**Screening crystals that contain germanium by their mean nearest-neighbour distance**

Here we search 15 crystals that contain germanium for one whose mean nearest-neighbour distance comes to 2.2825 Å within 0.0300 Å. Calculations with WC in GPAW are run for one candidate at a time.

We do not need to calculate the mean atomic mass, because it is already known for all candidates, and the table lists it.

<table>
<tr><th>candidate</th><th>mean atomic mass (u)</th></tr>
<tr><td>Ge3Pb (P-4m2)</td><td>106</td></tr>
<tr><td>Ti2GePbO6 (P4mm)</td><td>47</td></tr>
<tr><td>GeSnO4 (P-4m2)</td><td>43</td></tr>
<tr><td>Mg2Ge (antifluorite)</td><td>40</td></tr>
<tr><td>TiMoGe4 (P4/mmm)</td><td>72</td></tr>
<tr><td>NbMoGe4 (P4/mmm)</td><td>80</td></tr>
<tr><td>TaGe (zinc blende)</td><td>127</td></tr>
<tr><td>LaRu2Ge2 (I4/mmm)</td><td>97</td></tr>
<tr><td>NaBe2Ge2 (P4/nmm)</td><td>37</td></tr>
<tr><td>GeSnPb2 (P-4m2)</td><td>151</td></tr>
<tr><td>Si2GeSn (P-4m2)</td><td>62</td></tr>
<tr><td>WMoGe4 (P4/mmm)</td><td>95</td></tr>
<tr><td>CuAgGe2 (P-3m1)</td><td>79</td></tr>
<tr><td>Ge2Sn2TeSe3 (P4/mmm)</td><td>93</td></tr>
<tr><td>SiGe3 (P-4m2)</td><td>61</td></tr>
</table>

To choose among the candidates, we relied on a trend seen in earlier results for crystals that contain germanium: a higher mean atomic mass mostly goes with a larger mean nearest-neighbour distance.

The first candidate is Ti2GePbO6, and its mean nearest-neighbour distance comes out as 1.9407 Å. That lies below the target, so we move to Ge2Sn2TeSe3, which has a higher mean atomic mass of 93 u. The calculation gives 2.9230 Å. Drawing a straight line through the last two results, we expect the target near a mean atomic mass of 63 u. The closest remaining candidate is Si2GeSn (62 u), which yields 2.4729 Å. We need to bring the value down, so the next crystal should have a lower mean atomic mass. We pick SiGe3 (61 u) and get 2.4238 Å. After four runs, the search ends without a match. The results so far and the rule that guided the search indicate that the crystal we want should have a mean atomic mass between 47 u and 61 u. None of the candidates left untried falls in that range, however. The closest result came from SiGe3, at 2.4238 Å.